Crystals that contain lead: selection by bulk modulus

Among 10 crystals that contain lead, a crystal is sought whose bulk modulus equals 242.65 GPa, within 6.00 GPa. Each candidate is calculated in turn with PET-OMAD-S in UPET 0.3.1. Known from earlier calculations, the mean nearest-neighbour distance of the candidates is as follows.

```
candidate	structure	mean nearest-neighbour distance (Å)
Sr2Hf2Pb2As	Cc	2.87
Ge3PbO8	Immm	1.92
Sr3CaPb12	Im-3m	3.45
Mg2PbSe2S	Cmc2_1	2.54
CaPbF4	P4/mmm	2.41
Si4GeSnPbC5	Cm	2.00
PtPbTeSe	R3m	2.75
Si4GePbN8	R3m	1.89
SnPb3	Cu3Au type	3.45
InAg6Pb	P4/mmm	2.93
```

Earlier results for crystals that contain lead show that those with a larger mean nearest-neighbour distance mostly have a lower bulk modulus, and this guides the choice.

1. The first candidate is Mg2PbSe2S, with a calculated bulk modulus of 31.95 GPa.
2. Since the result falls short of the target, the next candidate is Si4GePbN8, with a smaller mean nearest-neighbour distance of 1.89 Å. Its result is 241.27 GPa.

That crystal meets the target of 242.65 GPa, and the search stops here.